The question to be answered is which of 14 crystals that contain tin has a mean nearest-neighbour distance of 1.973 Å, within 0.040 Å. The mean nearest-neighbour distance is calculated for one candidate at a time with PBEsol in VASP. For all candidates, the mean atomic mass is known in advance. The values are as follows.

```
candidate      structure  mean atomic mass (u)
InAg9AuSn           P4mm                 116.8
Sn2O           CdI2 type                  84.5
TiCoNiSnO6            R3                  38.0
Pt3SnTe2Se3S3         Pm                 107.7
SnPb2TeS2           C2/c                 120.8
Cs2Rb2Au7Sn2         R3m                 157.9
CuAg5Sn6           P-3m1                 109.6
NaScSn2O6         P4/mmm                  40.1
Zn2GeSnAs4          Aem2                  77.7
ZnSnO3              Amm2                  46.4
Si3Sn4Pb9           P3m1                 151.5
Hf2GeSnO8          I-4m2                  56.4
Sn3TeSe5            P31m                  97.6
Ge2SnPb2C           P3m1                 115.1
```

The selection is guided by earlier results for crystals that contain tin, in which a higher mean atomic mass mostly accompanies a larger mean nearest-neighbour distance.

The search is begun with NaScSn2O6, for which 2.147 Å is obtained.

The value lies above the target. A candidate with a lower mean atomic mass is therefore needed, and TiCoNiSnO6, with 38.0 u, is calculated, giving 1.964 Å.

This crystal is therefore the one sought, and the search is ended.